This search aimed to find, among 8 films that contain cadmium, one whose work function came within 0.060 eV of 4.226 eV. Each candidate was calculated in turn with AM05 using SIESTA. Values of the mean nearest-neighbour distance for all candidates came from earlier calculations and are shown below.

| candidate | crystal structure | film | mean nearest-neighbour distance (Å) |
|---|---|---|---|
| Mg3Zn5Cd2(100) | – | 8 Å, Cd at the surface | 2.7315 |
| La2CdHg(110) | – | 11 Å, Hg at the surface | 3.2170 |
| La2MgCd(110) | – | 11 Å, Mg at the surface | 3.2939 |
| Cd2NF(11-20) | R-3m | 6.9 Å | 2.2667 |
| LaCd(110) | – | 11 Å, Cd at the surface | 3.2659 |
| CaCdAu2(110) | Heusler | 7.3 Å | 2.9090 |
| La2ZnCd(110) | – | 11 Å, Zn at the surface | 3.1767 |
| Sr5Al3Ga5Cd2(11-20) | – | 11 Å, Cd at the surface | 2.8327 |

In selecting candidates, I relied on the trend found earlier for films that contain cadmium: those with a larger mean nearest-neighbour distance mostly showed a smaller work function.

The calculation for Mg3Zn5Cd2(100), the first candidate, gave 3.708 eV.

Since the result was too low, the next candidate was chosen with a smaller mean nearest-neighbour distance. This was Cd2NF(11-20) (2.2667 Å), which gave 4.196 eV.

This crystal therefore matched the target of 4.226 eV, and the search was complete after two runs.